Search over strain along [001] under uniaxial stress for a specified minimum direct gap of Ba3ZrSn2O9 (P4/mmm)

We require the strain along [001] under uniaxial stress that brings the minimum direct gap of Ba3ZrSn2O9 (P4/mmm) to 1.68 eV (tolerance 0.01 eV). Runs were made with VASP at the PBEsol level. Runs are limited to -0.5, 0, +0.5 and +1 %, and no intermediate settings are available.

The first run, at 0 %, gives 1.77 eV. Too high, and the direction is not yet known, so a second point was taken at +0.5 %, giving 1.72 eV. On a linear estimate the target lies at roughly +0.90 %, so the next run was at +1 %. It gives 1.68 eV. That is close enough to the target, and the search stops at this point.